Runs at different values of the thickness of a film with (100) faces were performed with PET-OMAD-S in UPET 0.3.1 in order to bring the surface energy of RuO2 (rutile) to 1.738 J/m², within 0.005 J/m². Runs are possible at 4.5, 6.7, 8.9 and 11.2 Å only, and no other settings were considered.

The first calculation, at 4.5 Å, gives 1.806 J/m².

A value that was too high was obtained at the extreme setting used first, so that only one side of the range was left to be searched. The calculation with 6.7 Å gave 1.735 J/m².

The result therefore agrees with the target of 1.738 J/m² within the tolerance, so no further runs were made. In total, two runs were required.